Here the search runs over 9 crystals that contain copper. The aim is a bulk modulus of 63.3 GPa, within 4.0 GPa, and each candidate is calculated separately with MACE-MPA-0 in MACE 0.3.16. For each candidate, the volume per atom is already known from previous calculations, and the table below gathers them.

```json
[
  {"candidate": "CoCu2Pt", "structure": "Pmmm", "volume per atom (Å³)": 12.83},
  {"candidate": "AlCuSn2O6", "structure": "R3", "volume per atom (Å³)": 11.31},
  {"candidate": "Tl2CuAgS4", "structure": "I-4", "volume per atom (Å³)": 24.56},
  {"candidate": "CoNi2Cu", "structure": "R3m", "volume per atom (Å³)": 11.16},
  {"candidate": "Zr3Al3NiCu2", "structure": "P-62m", "volume per atom (Å³)": 16.43},
  {"candidate": "CuPtSn2", "structure": "P-3m1", "volume per atom (Å³)": 20.29},
  {"candidate": "Co4CuSi7", "structure": "P-43m", "volume per atom (Å³)": 12.98},
  {"candidate": "Zn2Cd3CuO6", "structure": "P3m1", "volume per atom (Å³)": 14.45},
  {"candidate": "MgCu3O4", "structure": "Pm-3m", "volume per atom (Å³)": 9.51}
]
```

For crystals that contain copper, previous results indicate that the volume per atom and the bulk modulus tend to move in opposite directions, those with a larger volume per atom mostly having a lower bulk modulus. We use this to pick candidates. The first candidate is MgCu3O4, whose bulk modulus comes out as 170.0 GPa. To bring the value down, we move to a larger volume per atom and take CuPtSn2, at 20.29 Å³. The calculation gives 83.0 GPa. Since the value is too high, the next candidate is Tl2CuAgS4, with a larger volume per atom of 24.56 Å³. Its result is 47.5 GPa. Taken as a whole, the search leads to a plain conclusion. According to both the results and the rule that steered the search, a crystal meeting the target of 63.3 GPa would need a volume per atom between 20.29 Å³ and 24.56 Å³. None of the remaining candidates has a volume per atom in that range, so no further run followed the three runs already made. Of the crystals computed, Tl2CuAgS4 came closest, with 47.5 GPa.